### The pressure at which In2Ge2Te4S (Cm) reaches a set lattice parameter a

Runs with MACE-MPA-0 in MACE are used to find the pressure at which In2Ge2Te4S (Cm) reaches a lattice parameter a of 13.11 Å. A deviation of up to 0.05 Å is accepted. Calculations are available only at 0, 2, 4 and 8 GPa.

The search starts at 0 GPa. The result is 13.72 Å. A result that is too high calls for a change of setting. The change is chosen because pressure usually shortens the lattice parameters. 4 GPa is taken next. It yields 12.91 Å.

Between 0 GPa and 4 GPa the value passes the target. The next run is placed at 2 GPa. It gives 13.10 Å. This is within the tolerance. The search ends here. Interpolation between the runs puts exactly 13.11 Å at about 1.97 GPa.